Searching among crystals of space group R3m that contain phosphorus for a prescribed shear modulus

Calculations with VASP 6.6.1, using PBE, are performed candidate by candidate in order to find which of 12 crystals of space group R3m that contain phosphorus has a shear modulus of 46.4 GPa, within 2.0 GPa. Previous calculations provide the volume per atom for all of the candidates. These values are given below.

```
candidate   volume per atom (Å³)
AlBSbP                     19.84
InBSbP                     22.35
Al4SbAs2P                  24.41
GaBSbP                     19.68
RbScPBr                    28.66
Ti2InNi2P                  15.72
Al3Ga2AsP4                 21.39
Ga3InSbP3                  24.34
AlGa2In2P5                 23.02
B4P3N                      10.36
AlIn4As4P                  27.70
InBPN                      14.15
```

Earlier results for crystals of space group R3m that contain phosphorus show that those with a larger volume per atom mostly have a lower shear modulus, and this guides the choice of candidate. We begin with InBSbP, which gives 44.3 GPa. This is too low, so a crystal with a smaller volume per atom is taken next: Al3Ga2AsP4, whose volume per atom is 21.39 Å³. It gives 46.9 GPa. This is the crystal that was sought, and the search ends after two runs.